This search looks for the strain along [001] under uniaxial stress that brings the minimum direct gap of Ca4ZnO5 (I4/mmm) to 2.698 eV (tolerance 0.010 eV). Calculations use WC in SIESTA 5.4.2. The structures used here were relaxed with PBE first. The available settings are limited to -0.8, 0, +0.8 and +1.6 %, and the answer must be sought among these.

The first run, at 0 %, gives 2.631 eV. That is too low, and one run doesn't show which way to go, so we tried −0.8 % next. It gives 2.703 eV. Close enough to 2.698 eV, so we're done.